Here it is shown how the biaxial strain in the (001) plane can be found at which the density of ZrH (P4_2/mmc) equals 5.81 g/cm³ to within 0.01 g/cm³. Each run is a calculation with rSCAN in VASP. It should be kept in mind that runs are possible at -0.8, 0, +0.8 and +1.6 % and at no other settings.

The search is started at −0.8 %, where 5.91 g/cm³ is obtained.

The result obtained so far is too high. This can be corrected by using the fact that stretching a crystal usually lowers its density. On that basis +0.8 % is chosen, giving 5.81 g/cm³. This is within the tolerance, so the search is complete.